Which of 11 crystals of space group I4/mmm has a maximum zone-centre phonon frequency without LO shift of 456 cm⁻¹, within 6 cm⁻¹? You calculate the maximum zone-centre phonon frequency without LO shift for one candidate at a time with PET-OMat-S in UPET 0.3.1. Here is the known mean atomic mass of each candidate.

\begin{tabular}{lr}
\hline
candidate & mean atomic mass (u) \\
\hline
NaGa4 & 60 \\
K3Cd2Cl7 & 49 \\
Fe2Ni & 57 \\
InNi3 & 73 \\
Ni4CuSn2Sb & 82 \\
NiCu2Ag & 73 \\
Fe2CoPd & 69 \\
BaAl4 & 49 \\
Ta8Co & 167 \\
Fe2NiO3 & 36 \\
Ag3Pd & 108 \\
\hline
\end{tabular}

Among crystals of space group I4/mmm, those with a higher mean atomic mass mostly have a lower maximum zone-centre phonon frequency without LO shift in earlier results, and this guides our choice. First you compute BaAl4 and get 312 cm⁻¹. Since the value falls short of the target, Fe2NiO3 comes next, with a lower mean atomic mass of 36 u. It gives 459 cm⁻¹. The value is close enough to 456 cm⁻¹, so this crystal is the answer.